For GaAs (wurtzite), the strain along [11-20] under uniaxial stress was sought at which the volume per atom equalled 23.12 Å³ to within 0.02 Å³. All runs used PBEsol in VASP 6.6.1. Only the settings 0, +1.2, +2.4 and +3.6 % were available for runs.

The first run, at 0 %, gave 22.69 Å³. The last result was too low. The next setting, +1.2 %, was chosen on the side indicated by the fact that stretching a crystal usually gives it more volume. It gave 22.84 Å³. The last two runs, joined by a straight line, indicated about +3.4 %. At +3.6 %, the closest available, the result was 23.13 Å³. This was within the tolerance, and the search ended after three runs.

All runs from the steps above were collected in the table below, earliest first.

| strain (%) | volume per atom (Å³) |
|---|---|
| 0 | 22.69 |
| 1.2 | 22.84 |
| 3.6 | 23.13 |